PET-MAD-S 1.6 calculations in UPET 0.3.1 are run on 12 crystals of space group Cmmm, one at a time, until one shows a maximum zone-centre phonon frequency without LO shift of 387 cm⁻¹ within 30 cm⁻¹.

Known volumes per atom from earlier calculations, one per candidate:

```
candidate,volume per atom (Å³)
Al7Ir,14.9
Ti2TaNbN4,10.2
TaNb3W4,17.0
BaCd2S3,27.8
SrCd2S3,25.8
Al5Cu,15.0
CaCd2S3,24.3
Nb2S5,24.9
SnPb7Se4S4,27.9
ReMoO6,14.6
RbK3F4,19.7
SiGeO4,8.5
```

Earlier calculations on crystals of space group Cmmm show volumes per atom and maximum zone-centre phonon frequencies without LO shift mostly moving in opposite directions: a larger volume per atom tends to come with a lower maximum zone-centre phonon frequency without LO shift. The search relies on this. For BaCd2S3, the first candidate, the calculated maximum zone-centre phonon frequency without LO shift is 286 cm⁻¹. To raise the value, the next choice has a smaller volume per atom: Nb2S5, with 24.9 Å³, giving 386 cm⁻¹. This crystal is the match, and the search concludes.